### Progress report: biaxial strain in the (0001) plane and the volume per atom of In3P2N (P3m1)

I am looking for the biaxial strain in the (0001) plane at which the volume per atom of In3P2N (P3m1) comes to 22.410 Å³ (within 0.050 Å³), using r2SCAN in VASP. I can only run calculations at the following settings: -1.6, -0.8, 0, +0.8 and +1.6 %.

At 0 % I get 22.179 Å³. The value so far was too low. Since stretching a crystal usually gives it more volume, I moved to +0.8 %, on the side this points to, and obtained 22.433 Å³. This is within the tolerance, so I stopped the search after two runs. Interpolated between my runs, a value of exactly 22.410 Å³ corresponds to roughly +0.728 %.